Which of 8 crystals of space group P4mm has a shear modulus of 50 GPa, within 2 GPa? We calculate the shear modulus for one candidate at a time, with PET-OMat-S in UPET.

From earlier calculations we already know the volume per atom for each candidate:

| candidate | volume per atom (Å³) |
|---|---|
| Mn3Ni3Sn2 | 13.825 |
| Co3Ni4Cu | 10.917 |
| VCr2WN2 | 10.261 |
| Ba2TiSnO6 | 14.111 |
| Ti5Al10Rh | 15.731 |
| LaYAu2Bi4 | 27.601 |
| Fe6Co6NiPt | 11.738 |
| CoNi2RuSi8 | 13.645 |

For crystals of space group P4mm, earlier results suggest that the shear modulus is mostly lower when the volume per atom is larger. We let this guide the search.

Starting with Co3Ni4Cu, we get a shear modulus of 87 GPa. The result is above the target, so we move to a larger volume per atom. The crystal Ba2TiSnO6, at 14.111 Å³, gives 82 GPa. Too high. We pick a crystal with a larger volume per atom, Ti5Al10Rh (15.731 Å³), and get 69 GPa. To come down, we choose LaYAu2Bi4, whose volume per atom is larger, at 27.601 Å³. Its result is 18 GPa. The search ends here without a match. From the results so far and the search rule, the crystal we want should have a volume per atom between 15.731 Å³ and 27.601 Å³, but none of the untried candidates falls in that range. The closest result was that of Ti5Al10Rh, at 69 GPa.